This entry tracks a search over biaxial strain in the (001) plane for NbVO4 (Cmmm). The target is a volume per atom of 11.222 Å³ within 0.020 Å³, and each run uses PBEsol in VASP. Of all possible settings, only 0, +1.2, +2.4 and +3.6 % can be used in a run.

The search starts at +2.4 %, which gives 11.065 Å³.
Result too low at this point. It is known that stretching a crystal usually gives it more volume. Following that, +3.6 % was tried and gave 11.223 Å³.
This meets the tolerance. Search finished.